Finding the biaxial strain in the (001) plane that gives Th2BrN2Cl (P2_1/m) a target minimum direct gap

I want the biaxial strain in the (001) plane at which the minimum direct gap of Th2BrN2Cl (P2_1/m) reaches 2.954 eV, within 0.020 eV. I calculate it with r2SCAN+rVV10 in the unnamed code. Only -3, -1.5, 0, +1.5 and +3 % can be computed, so I stay with those.

At 0 % the result is 3.028 eV. Above the target. To find the direction, I add a run at -1.5 %. It gives 2.912 eV. The search ends without a match. -1.5 % and 0 % are neighbouring settings whose results bracket 2.954 eV, yet both miss the tolerance. I keep -1.5 % as the closest, at 2.912 eV. Interpolating linearly, 2.954 eV would be reached at about -1.0 %.